For SnO (P4/nmm), the aim was to find the strain along [110] under uniaxial stress at which the mean nearest-neighbour distance reaches 2.198 Å, to within 0.001 Å. The calculations were made with LDA in CP2K. Please keep in mind that the runs are restricted to -2.4, -1.2, 0, +1.2 and +2.4 %.

A first run at 0 % gave a value of 2.208 Å.

It is known that stretching a crystal usually moves its atoms apart. As the value was too high, the next run used -2.4 %, and the result was 2.196 Å.

The target therefore lies between the results at -2.4 % and 0 %, so the next run was at -1.2 %, between the two. It gave 2.202 Å.

Neither -2.4 % nor -1.2 % gives a result within the tolerance, although these two settings are neighbours and their results lie on either side of 2.198 Å. Of the two, -2.4 % comes closest with 2.196 Å. Interpolating linearly between them would put 2.198 Å at about -2.0 %.

The following table summarises each run in turn, from first to last.

```
strain (%)	mean nearest-neighbour distance (Å)
0	2.208
-2.4	2.196
-1.2	2.202
```